Adjusting the biaxial strain in the (111) plane to set the maximum zone-centre phonon frequency without LO shift of Ni3Ge (Cu3Au type)

In this section, the biaxial strain in the (111) plane was sought at which the maximum zone-centre phonon frequency without LO shift of Ni3Ge (Cu3Au type) reached 388.14 cm⁻¹ to within 4.00 cm⁻¹. The runs were made with LDA in SIESTA 5.4.2. Calculations could be performed at -4.5, -3, -1.5 and 0 %, and at these settings alone.

The value obtained in the first run, at 0 %, was 310.84 cm⁻¹. A value that was too low came from the first run, which had used the outermost setting. This left settings on a single side, and the run with −3 % that came next gave 362.99 cm⁻¹. A straight line through the last two runs reached the target at about −4.4 %. The nearest available setting was −4.5 %, which gave 390.12 cm⁻¹. With this value inside the tolerance, the search was complete after three runs.